Candidates from crystals that contain germanium with a required effective hole mass

We look for a crystal among 12 crystals that contain germanium whose effective hole mass is 1.754 mₑ, to within 0.080 mₑ. Each candidate is calculated in turn with LAK, using VASP 6.6.1. Before these calculations, all structures were relaxed with r2SCAN.

Earlier calculations provide the band gap for every candidate, as summarised below.

\begin{tabular}{lrr}
\hline
candidate & structure & band gap (eV) \\
\hline
Si6GeC5 & P31m & 2.25 \\
ZrHf2GeO8 & Cmmm & 3.21 \\
In4GeP2Te & I-42m & 0.67 \\
SiGeSn2O8 & Pmmn & 2.76 \\
BaHgGeSe4 & Ama2 & 1.82 \\
GeP2H5CI3 & Amm2 & 1.33 \\
SiGe4Sn & I-4m2 & 0.56 \\
Al4GeO8 & C2/m & 5.02 \\
SiGeSn2O8 & Pmmm & 2.57 \\
SiGeSn2 & P-4m2 & 0.61 \\
Si2Ge3Sn & Pmn2\_1 & 0.46 \\
Cd4Si3GeN8 & P1 & 2.12 \\
\hline
\end{tabular}

For crystals that contain germanium, previous results indicate that the effective hole mass is mostly larger where the band gap is larger. This trend is used to choose candidates.

We start with SiGe4Sn, which gives 0.088 mₑ.

Since the value is too low, the next candidate is Si6GeC5, with a larger band gap of 2.25 eV. Its result is 0.527 mₑ.

That is below the target, so we choose SiGeSn2O8 (Pmmn), whose band gap of 2.76 eV is larger. It gives 1.458 mₑ.

Following a straight line through the last two results, the target should lie near a band gap of 2.92 eV. The closest remaining candidate, ZrHf2GeO8 at 3.21 eV, gives 2.048 mₑ.

The search ends here without a match. Based on the results so far and the rule that guided the search, the wanted crystal should have a band gap between 2.76 eV and 3.21 eV, but none of the untried candidates falls in that range. The closest result came from ZrHf2GeO8, at 2.048 mₑ.